Density among crystals that contain gold

Among 11 crystals that contain gold, the one sought has a density of 21.45 g/cm³, allowing 0.40 g/cm³. Its density is obtained candidate by candidate with LDA in VASP.

The mean atomic mass of each candidate is already known:

| candidate | mean atomic mass (u) |
|---|---|
| SrAuSi3 (I4mm) | 74 |
| Ta3Au2AsO13 (Cm) | 64 |
| GaAu (Pnma) | 133 |
| Au5Sn (R32) | 184 |
| NaAu2 (R-3m) | 139 |
| NbAu2 (P6/mmm) | 162 |
| TiAu (WC type) | 122 |
| RbAu (CsCl type) | 141 |
| AuRe3 (Cu3Au type) | 189 |
| CdAu (WC type) | 155 |
| AlAu (P2_1/m) | 112 |

Among crystals that contain gold, a higher mean atomic mass has mostly gone with a higher density in earlier results, and the search uses this to choose. The search opens with NbAu2, whose density comes out as 16.33 g/cm³. With the result too low, AuRe3 is chosen for its higher mean atomic mass of 189 u. It returns 21.43 g/cm³. With this result, the crystal sought has been found, and the search stops after two runs.